Search over biaxial strain in the (010) plane for the density of HfGeO4 (Cmmm)

For HfGeO4 (Cmmm), the biaxial strain in the (010) plane giving a density of 8.117 g/cm³, within 0.020 g/cm³, was sought. The runs used PBEsol in GPAW. Runs were available for -2.4, -1.6, -0.8 and 0 %, and only for these.

Starting at 0 %, the calculation returned 7.894 g/cm³. The result up to this point was too low, and stretching a crystal usually lowers its density. The search accordingly moved to −0.8 %, where the value was 8.008 g/cm³. Taking a straight line through the previous two runs, the target lay at about −1.56 %. −1.6 % was the nearest setting available and gave 8.125 g/cm³. With this the target of 8.117 g/cm³ was met within the tolerance, and the search stopped.